The workflow calculates the density of states near the Fermi level of 10 crystals that contain niobium, one at a time. It stops when a result lies within 0.010 states/eV per atom of 0.405 states/eV per atom. The calculations use LDA in Quantum ESPRESSO. Earlier calculations give the volume per atom for every candidate. They are listed below.

| candidate | volume per atom (Å³) |
|---|---|
| Y2ScNb (Pmm2) | 23.70 |
| Nb3AlCu2 (P4/mmm) | 14.70 |
| NbGeO4 (I-4m2) | 12.13 |
| NbMo (I4_1/amd) | 15.96 |
| Nb3Ir (Pm-3n) | 16.38 |
| BaNbO3 (cubic perovskite) | 13.28 |
| NbO (Pm-3m) | 12.04 |
| NbB2 (P6/mmm) | 8.94 |
| TiNbSe (P4/nmm) | 17.26 |
| NbNi3 (I4/mmm) | 11.57 |

For crystals that contain niobium, earlier results show a trend. Where the volume per atom is larger, the density of states near the Fermi level is mostly higher. The choice of candidates follows this trend.

1. The first calculation is for NbB2. The density of states near the Fermi level is 0.328 states/eV per atom.
2. This result is too low. The next candidate therefore has a larger volume per atom. It is NbNi3, with a volume per atom of 11.57 Å³. Its result is 0.399 states/eV per atom.

The sought crystal has been found. No further candidates are checked.